Tuning the volume per atom of Ge (P6_3/mmc) through the pressure

Here the task is to find which pressure gives Ge (P6_3/mmc) a volume per atom of 21.15 Å³, within 0.08 Å³, and PBEsol calculations in VASP 6.6.1 do the work. Now, runs can be done at 0, 1.5, 3 and 6 GPa, but not at any other setting.

Our opening run at 0 GPa yields 22.79 Å³. What we have so far is too high. Physics helps here: pressure lowers the volume per atom. Following that, the next setting is 3 GPa, and it gives 21.87 Å³. A straight line through the last two runs reaches the target at about 5.3 GPa. The nearest setting we can use is 6 GPa, and it gives 21.14 Å³. This lands close enough to 21.15 Å³, so we are done after three runs.